Target substitution energy within a set of lead-doped crystals that contain boron

We look for a crystal among 11 lead-doped crystals that contain boron with a substitution energy of 2.479 eV, to within 0.200 eV. Each run covers one candidate, with MACE-MPA-0 in MACE.

Earlier calculations have already provided the distance to the site's neighbours of every candidate:

```
candidate  crystal structure                      defect  mean distance to neighbours (Å)
AlMoB                   Cmcm  Pb-doped, cell of 30 atoms                           2.6294
GaB5As3P3               P3m1  Pb-doped, cell of 36 atoms                           2.5157
AlBN2                   P3m1  Pb-doped, cell of 36 atoms                           2.0934
AlGaW2B2                Amm2  Pb-doped, cell of 30 atoms                           2.6021
Fe6Ge2B                P-62m  Pb-doped, cell of 27 atoms                           2.6439
KNa2BN2               I4/mmm  Pb-doped, cell of 30 atoms                           2.7657
GaBN2                   P3m1  Pb-doped, cell of 48 atoms                           2.1339
BN               zinc blende  Pb-doped, cell of 54 atoms                           1.9388
Ti2ReB2               P4/mbm  Pb-doped, cell of 30 atoms                           2.7165
TaAlB4                  Pmmm  Pb-doped, cell of 24 atoms                           2.6194
HfTiBN                   R3m  Pb-doped, cell of 28 atoms                           2.4567
```

In earlier results for lead-doped crystals that contain boron, the substitution energy is mostly lower where the distance to the site's neighbours is larger. This is used to pick candidates. The first calculation, for Pb-doped HfTiBN, gives 5.505 eV. Since the value is too high, we pick Pb-doped Ti2ReB2, whose distance to the site's neighbours is larger at 2.7165 Å. The result is 3.081 eV. Above target. The next candidate, Pb-doped KNa2BN2, has a larger distance to the site's neighbours of 2.7657 Å and gives 2.311 eV. This is the crystal that was looked for, and the search ends.